Screening point defects in crystals that contain molybdenum for a target defect formation energy

Calculations with r2SCAN+D3(BJ) in VASP were made, one candidate at a time, to find which of 12 point defects in crystals that contain molybdenum reached a defect formation energy of 5.645 eV, within 0.200 eV. The table below lists the outward shift of the neighbours of the candidates, as obtained in earlier calculations.

```
candidate   crystal structure                                                defect  mean outward shift of neighbours (Å)
MoSeS                   P-6m2                           S vacancy, cell of 23 atoms                                 −0.02
TiMoSe2S2               P-6m2                    S-on-Se antisite, cell of 24 atoms                                 −0.03
NbMo3Se4S4                 Pm             S vacancy (site 1 of 4), cell of 23 atoms                                 −0.09
W2Mo2SeS7                P3m1    W vacancy (next to 3 S and 3 Se), cell of 35 atoms                                 −0.01
TaMoSe2S2               P-6m2                          Se vacancy, cell of 23 atoms                                 −0.04
WMo3SeS7                   Cm      Se-on-S antisite (site 7 of 7), cell of 24 atoms                                  0.02
Mo2TeSeS2                P3m1   Mo vacancy (next to 3 S and 3 Se), cell of 23 atoms                                  0.00
WMo3Se4S4                P3m1            Mo vacancy (site 3 of 3), cell of 35 atoms                                  0.04
ZrWMo2S8                 Pmm2      S-on-Mo antisite (site 2 of 2), cell of 24 atoms                                  0.06
VMoS4                   P-6m2                          Mo vacancy, cell of 23 atoms                                  0.01
Nb2WMoSe8                Pmm2  Se vacancy (next to 2 Mo and 1 Nb), cell of 23 atoms                                 −0.14
W3MoSe7S                 P3m1             W vacancy (site 1 of 3), cell of 35 atoms                                  0.00
```

For point defects in crystals that contain molybdenum, a larger outward shift of the neighbours had mostly coincided with a higher defect formation energy in earlier results, so candidates were selected with this in mind.

Starting with the S vacancy in NbMo3Se4S4, the defect formation energy was found to be 3.066 eV. The value fell short of the target, and the S-on-Se antisite in TiMoSe2S2, whose outward shift of the neighbours of −0.03 Å was larger, was calculated next. It gave −0.414 eV. The result for the S-on-Se antisite in TiMoSe2S2 moved away from the target, against the rule of thumb, which showed that the outward shift of the neighbours was not all that mattered. The search was continued. To bring the value up, the search moved to a larger outward shift of the neighbours: the S-on-Mo antisite in ZrWMo2S8, with 0.06 Å, gave 5.670 eV. This crystal therefore matched the target of 5.645 eV, and the search was complete after three runs.